# Dependence of the change in volume per atom of AlCu3 (Fm-3m) on pressure

The aim is the pressure that brings the change in volume per atom of AlCu3 (Fm-3m) to -7.9 % within 0.3 %. The calculations use PBEsol in SIESTA. Calculations are available only at 5, 10, 15 and 20 GPa.

At 20 GPa, the first calculation yields -9.7 %. Because the first run, at the end of the range, produced a value below the target, the search continued on the only side left. The run at 10 GPa gave -5.4 %. A straight line through the last two runs reaches the target at about 15.8 GPa. The nearest available setting, 15 GPa, gives -7.7 %. The result meets the target of -7.9 % within the tolerance, ending the search after three runs.

The table below lists every run described above, in chronological order.

```
pressure (GPa)  change in volume (%)
20                              -9.7
10                              -5.4
15                              -7.7
```